Which of 13 crystals of space group C2/c reaches a formation energy of -3.189 eV/atom, within 0.100 eV/atom? Each candidate is calculated in turn with r2SCAN in the unnamed plane-wave code.

Earlier calculations give the volume per atom of each candidate, as listed in the table below.

```json
[
  {"candidate": "BaN2", "volume per atom (Å³)": 18.5},
  {"candidate": "BaTiS4", "volume per atom (Å³)": 28.0},
  {"candidate": "Sr3Si2P4", "volume per atom (Å³)": 25.1},
  {"candidate": "AuSb4", "volume per atom (Å³)": 27.8},
  {"candidate": "ScAlO3", "volume per atom (Å³)": 9.4},
  {"candidate": "CaMgSi2O6", "volume per atom (Å³)": 11.0},
  {"candidate": "NaNbO3", "volume per atom (Å³)": 13.8},
  {"candidate": "FeTeO4F", "volume per atom (Å³)": 14.0},
  {"candidate": "Sc3InN4", "volume per atom (Å³)": 11.7},
  {"candidate": "ScAsS2", "volume per atom (Å³)": 22.1},
  {"candidate": "SrCa2", "volume per atom (Å³)": 47.4},
  {"candidate": "Mn5Ge2", "volume per atom (Å³)": 14.8},
  {"candidate": "SiGe", "volume per atom (Å³)": 19.6}
]
```

In crystals of space group C2/c, as earlier results show, the formation energy mostly rises with the volume per atom, being higher where the volume per atom is larger, and the choice follows this.

First, NaNbO3 is calculated, giving -2.678 eV/atom. Since the result is too high, ScAlO3 is taken next, with its smaller volume per atom of 9.4 Å³. It gives -3.483 eV/atom. A straight line through the last two results puts the target at a volume per atom of about 11.0 Å³. Of the crystals left, CaMgSi2O6 comes nearest, at 11.0 Å³, and gives -3.194 eV/atom. The result meets the target of -3.189 eV/atom within the tolerance, so this is the crystal sought.